This section finds, by r2SCAN+D3(BJ) calculations in the unnamed plane-wave code, the biaxial strain in the (001) plane at which the band gap of MgCu2SiS4 (I-42m) comes within 0.008 eV of 2.155 eV. Calculations are available only at 0, +0.75, +1.5 and +2.25 %.

The first run, at 0 %, gives 2.215 eV.

Run 1 was placed at a boundary setting and returned a value above the target. All remaining candidates lie on one side of it. The next run, at +0.75 %, returned 2.179 eV.

By a linear estimate from the two latest runs, the target lies at about +1.25 %. The run is made at +1.5 %, the nearest possible setting, and gives 2.141 eV.

Between the adjacent settings +0.75 % and +1.5 % the result passes the target 2.155 eV, but neither value is within the tolerance. The nearest result belongs to +1.5 % and is 2.141 eV. Interpolating linearly, the target would be reached at about +1.22 %.